The task is to determine the thickness of a film with (0001) faces that brings the band gap of SiO2 (P3_221) to 3.72 eV ± 0.01 eV, by calculations with PBEsol in Quantum ESPRESSO 7.5. Only the settings 5.5, 7.3, 9.1 and 10.9 Å can be computed.

The search begins at 5.5 Å, which gives 3.54 eV.
A value too low at the extreme setting leaves settings on one side only. Of these, 9.1 Å comes next. Its result is 3.72 eV.
The search ends here, after two runs. The result is within the tolerance.